We want to find the biaxial strain in the (001) plane that brings the strain normal to the plane of Ti3Cu4 (I4/mmm) to 1.369 %, give or take 0.200 %, using r2SCAN in VASP. Runs can be done at -2.4, -1.2, +1.2 and +2.4 %, but not at any setting in between or beyond.

A first calculation at +1.2 % yields -1.077 %.

The value we have is too low, and we know that a crystal that is stretched in a plane usually gets thinner across it. That points us to -2.4 %. This run gives 2.807 %.

A linear estimate from the last two runs points to about -1.1 %. We use -1.2 %, the nearest setting we can run, and obtain 1.279 %.

That falls close enough to 1.369 %, and the search is done.